## Transverse speed of sound across crystals of three elements: progress toward a match

Our aim was to identify, among 13 crystals of three elements, a crystal with a transverse speed of sound of 4.3 km/s to within 0.1 km/s. Each candidate's transverse speed of sound was calculated in turn with PBEsol in VASP.

The table below lists the mean nearest-neighbour distance of the candidates, taken from calculations carried out earlier.

| candidate | structure | mean nearest-neighbour distance (Å) |
|---|---|---|
| Al4Ru3Os | Im-3m | 2.5822 |
| HfGeO3 | cubic perovskite | 2.1946 |
| LiMgSn | half-Heusler | 2.7492 |
| BaSrF4 | P4/mmm | 2.5535 |
| CdPtS2 | P4/mmm | 2.5782 |
| Ca3GeAs | Pm-3m | 2.9411 |
| GaSiO3 | P-31m | 1.8090 |
| BaPH | R3m | 1.9088 |
| SrIF | P6_3/mmc | 2.7794 |
| Si5Ge2C | P-42m | 2.1352 |
| V2Cd2O7 | Fd-3m | 1.9384 |
| PdPtTe2 | P-3m1 | 2.7789 |
| Sr2FeH6 | Fm-3m | 1.8269 |

Earlier results for crystals of three elements show that those with a larger mean nearest-neighbour distance mostly have a lower transverse speed of sound, and this was used to guide the choice of candidates.

1. Our starting point was SrIF, for which the calculation gave 2.1 km/s.
2. With the value below the target, we moved to GaSiO3, whose mean nearest-neighbour distance of 1.8090 Å is smaller, and found 4.2 km/s.

The search therefore stopped with this crystal as the one being looked for.